**A crystal with a target minimum direct gap among crystals of space group C222**

To find which of 9 crystals of space group C222 comes within 0.07 eV of a minimum direct gap of 4.15 eV, I ran r2SCAN in VASP for one candidate at a time. These values rest on structures relaxed with PBE. Each candidate's mean atomic mass is known beforehand and listed here.

```
candidate  mean atomic mass (u)
ZrSi2O6                   27.04
Zr2GeO6                   39.01
Si2CO6                    18.24
TiSi2O6                   22.23
HfSi2O6                   36.74
ZrHfSi2O8                 37.82
ZrHf2GeO8                 54.07
ZrHf2TiO8                 52.01
HfTi2O6                   41.14
```

Earlier results for crystals of space group C222 show that those with a higher mean atomic mass mostly have a smaller minimum direct gap. I used this to choose the candidates.

For ZrSi2O6, the first candidate, the result is 5.76 eV. The result is above the target, so I took ZrHf2TiO8, with a higher mean atomic mass of 52.01 u. It gives 3.37 eV. The linear estimate from the last two results is a mean atomic mass of about 43.86 u. The closest remaining candidate is HfTi2O6, at 41.14 u, giving 4.20 eV. This is the crystal I was looking for, so the search ends here.